Among 12 crystals that contain magnesium, we look for a minimum direct gap of 0.9 eV within 0.1 eV, running r2SCAN calculations in VASP for one candidate at a time. The following table collects the formation energy of the candidates from earlier calculations.

```
candidate	structure	formation energy (eV/atom)
SrMgO2	P4/mmm	-2.612
Mg2TiGeO6	Cc	-2.762
Mg2PCl	P-6m2	-1.115
Mg2Cd3Hg3Te8	P222	-0.540
MgZnCd2Se4	Cm	-0.938
Mg2SiO4	Pbam	-2.962
MgTiN2	P3m1	-1.462
BaMg2Bi2	P-3m1	-0.798
Mg3Ti2O7	Cmc2_1	-3.179
MgTlBi	P4/nmm	-0.213
Mg2Cd4Se3S3	P-3m1	-0.970
MgTe2	Pa-3	-0.712
```

Among crystals that contain magnesium, a higher formation energy mostly goes with a smaller minimum direct gap, according to earlier results. The search uses this to pick candidates.

For Mg2PCl, the first candidate, we get 1.7 eV.

The last value lies above the target, so the next candidate needs a higher formation energy. We choose Mg2Cd3Hg3Te8 (-0.540 eV/atom), which gives 0.9 eV.

With 0.9 eV, Mg2Cd3Hg3Te8 reaches the target of 0.9 eV. The search takes two runs.